**Finding a crystal with a given density among crystals of three elements**

Using GPAW 26.7.0 with PBEsol, we calculate the density of 15 crystals of three elements one at a time, until one reaches 5.54 g/cm³ within 0.40 g/cm³. Known values of mean atomic mass for all candidates:

\begin{tabular}{lrr}
\hline
candidate & structure & mean atomic mass (u) \\
\hline
NiPdPb & P4/nmm & 124.1 \\
Zr4CN3 & Cmmm & 52.4 \\
YCo2Ir3 & Cmmm & 130.6 \\
In2SbP & R3m & 95.6 \\
Si3Sn2C3 & P3m1 & 44.7 \\
ZrTi3O8 & C222 & 30.2 \\
CaLiSn2 & F-43m & 71.1 \\
GaInTe2 & R-3m & 109.9 \\
TaRuO4 & Cmmm & 57.7 \\
ZrNbIr2 & Amm2 & 142.1 \\
MgCd3Ge2 & Pn-3m & 84.5 \\
Al4NiCu3 & P4/mmm & 44.7 \\
LaCeOs4 & F-43m & 173.3 \\
InBiTe2 & R-3m & 144.8 \\
Y2InAs3 & P-6m2 & 86.2 \\
\hline
\end{tabular}

Among crystals of three elements, a higher mean atomic mass has mostly gone with a higher density in earlier results, and the search uses this as a guide.

First up is GaInTe2: 6.86 g/cm³.

With the result too high, we turn to In2SbP, which has a lower mean atomic mass (95.6 u). Result: 5.36 g/cm³.

With this result, the crystal that was looked for is found after two runs.